Which of the 10 crystals of space group R3 that contain oxygen reaches a volume per atom of 10.70 Å³, within 0.10 Å³? To answer this, PET-MAD-S 1.6 calculations in UPET 0.3.1 are run for one candidate at a time. Each candidate's mean atomic mass, known beforehand, appears in the table below.

```
candidate  mean atomic mass (u)
GaIn2BiO6                  60.4
ScTiBi2O6                  60.7
MgCdSn2O6                  47.0
LuGa2InO6                  52.5
V2AgHO6                    30.7
AlGa2InO6                  37.7
MgCdPb2O6                  64.7
Sc3AlO6                    25.8
Li2ZrWO6                   38.5
MgCdGe2O6                  37.8
```

Among crystals of space group R3 that contain oxygen, a higher mean atomic mass has mostly gone with a larger volume per atom in earlier results. The choice of candidates follows this trend.

For AlGa2InO6, the first candidate, the volume per atom comes out as 10.02 Å³. The value lies below the target, so the search turns to a higher mean atomic mass and takes MgCdSn2O6, at 47.0 u. This gives 12.07 Å³. Linear estimation from the last two results suggests a mean atomic mass of about 40.8 u. With 38.5 u, Li2ZrWO6 is the nearest candidate left. It yields 10.67 Å³. Its value matches the target of 10.70 Å³ within the tolerance, so the search ends here.